Which of 9 crystals that contain oxygen has an effective hole mass of 1.00 mₑ, within 0.04 mₑ? We calculate the effective hole mass one candidate at a time with PBE in GPAW 26.7.0. The underlying crystal structures were obtained by relaxation with rev-vdW-DF2.

Earlier calculations give the band gap of each candidate:

| candidate | band gap (eV) |
|---|---|
| SnO (Pmn2_1) | 1.365 |
| LiBiO2 (P4mm) | 1.519 |
| Ge2O3 (Cmcm) | 2.264 |
| ZnGeO2 (Cmc2_1) | 1.318 |
| LiPO2 (P4mm) | 0.628 |
| GeO (Pmn2_1) | 1.158 |
| PbO (Pmn2_1) | 1.664 |
| GeSnO2 (Cmc2_1) | 1.470 |
| MgGeO2 (Cmc2_1) | 1.822 |

For crystals that contain oxygen, earlier results link a larger band gap mostly to a larger effective hole mass. This guides the selection.

The calculation begins with PbO and yields 2.09 mₑ. To lower the result, the next candidate has a smaller band gap: LiPO2 at 0.628 eV, yielding 0.90 mₑ. This is too low, so a crystal with a larger band gap follows: GeO (1.158 eV), giving 0.48 mₑ. The result of GeO moved away from the target, against the rule of thumb, so the band gap is not all that counts. The search continues. Since the value lies below the target, we turn to GeSnO2, whose band gap is larger at 1.470 eV. It gives 0.99 mₑ. This is the crystal sought, found after four runs.